Which of 13 crystals of two elements has a band gap of 3.47 eV, within 0.10 eV? I calculate the band gap with G0W0@PBE in VASP, one candidate at a time. The crystal structures had been relaxed with LDA before these calculations.

Each candidate's mean atomic mass is known beforehand and appears below.

\begin{tabular}{lr}
\hline
candidate & mean atomic mass (u) \\
\hline
GeS2 (I-42d) & 45.58 \\
SiS2 (I-42d) & 30.74 \\
AlAs (wurtzite) & 50.95 \\
MgO (P4\_2/mnm) & 20.15 \\
SiO2 (P3\_121) & 20.03 \\
MgO (P6\_3/mmc) & 20.15 \\
SrO (P6\_3/mmc) & 51.81 \\
AlSb (zinc blende) & 74.37 \\
GeO2 (I4\_1/amd) & 34.88 \\
Ga2S3 (Imm2) & 47.13 \\
ZrO2 (fluorite) & 41.07 \\
TiO2 (P4\_2/mnm) & 26.62 \\
SnS2 (I-42d) & 60.94 \\
\hline
\end{tabular}

Among crystals of two elements, those with a higher mean atomic mass have mostly shown a smaller band gap in earlier results. I relied on this when selecting candidates. The first candidate is Ga2S3, with a band gap of 2.88 eV. To bring the value up, I pick ZrO2, with a lower mean atomic mass (41.07 u), and get 4.84 eV. A linear estimate from the last two results points to a mean atomic mass near 45.31 u. The closest remaining candidate is GeS2, at 45.58 u, which gives 3.52 eV. This crystal meets the target of 3.47 eV, which ends the search.